Using VASP at the revPBE level, I search for the volume per atom that brings the pressure of Pt (diamond) to -9.2 GPa, with a tolerance of 0.8 GPa. I could only run calculations at 21.63, 25.563, 26.546 and 27.529 Å³, so the answer is restricted to these settings.

My first run, at 21.63 Å³, gives 18.2 GPa. At this point my result was too high. It is known that a smaller volume means a higher pressure, so the next setting I chose was 26.546 Å³, and it yielded -6.6 GPa.

I continue in the same direction to 27.529 Å³, as the previous step was too short. It gives -8.7 GPa. This is close enough to -9.2 GPa to meet the tolerance, and I stopped there.